The task is to find which of 11 crystals that contain gallium has a formation energy of -2.458 eV/atom, to within 0.090 eV/atom. The formation energy is calculated for one candidate at a time with SevenNet-0+D3(BJ) in SevenNet.

The candidates and their known mean atomic masses are listed below.

```
candidate           mean atomic mass (u)
Ga4TeSe3 (P3m1)                     80.4
GaIn3TeSe3 (Cm)                     97.3
TaGaO4 (P2/c)                       52.4
Al2Ga3InN6 (P31m)                   38.5
Ga6In2Se5S3 (P3m1)                  71.2
AlGaIn2O6 (P-6m2)                   42.2
GaIn2As3 (Cc)                       87.4
Li2AlGaO4 (C222_1)                  21.8
Ga2In3Sb5 (C2)                     109.3
Ga4SbAsP2 (Pmm2)                    67.2
AlGa3In2P6 (P3m1)                   54.3
```

For crystals that contain gallium, previous results indicate that the formation energy is mostly higher where the mean atomic mass is higher. The choice of the next candidate follows this trend.

The first candidate is Ga6In2Se5S3, with a formation energy of -0.587 eV/atom. The value exceeds the target. We therefore moved to Li2AlGaO4, whose mean atomic mass is lower at 21.8 u, and obtained -2.464 eV/atom. That identifies the crystal sought. The search is complete after two runs.